We want to find the strain along [100] under uniaxial stress at which the band gap of SrTiO3 (Amm2) reaches 2.383 eV, within 0.006 eV. We answer this with calculations using r2SCAN in the unnamed code. The runs are limited to -0.8, 0, +0.8 and +1.6 %.

We start at 0 %. The result is 2.348 eV. That is too low. To find out which way to go, we make a second run at −0.8 %. The result is 2.382 eV. So the target of 2.383 eV is met within the tolerance. It took two runs.